Task: find the biaxial strain in the (100) plane that brings the mean nearest-neighbour distance of Mo4Se3S5 (Cm) to 2.431 Å. The result may deviate by 0.001 Å. We compute with PBE+D3(BJ) in VASP. We can run the calculation at -3.6, -2.4, -1.2 and 0 %, and at no other setting.

The first run is at -3.6 %. It gives 2.409 Å.

The value so far is too low. We know that stretching a crystal usually moves its atoms apart. The next setting is therefore -1.2 %. It gives 2.423 Å.

From the last two runs, a straight line gives about +0.2 %. We take 0 %, the nearest setting. It returns 2.431 Å.

This matches the target of 2.431 Å within the tolerance. The search ends after three runs.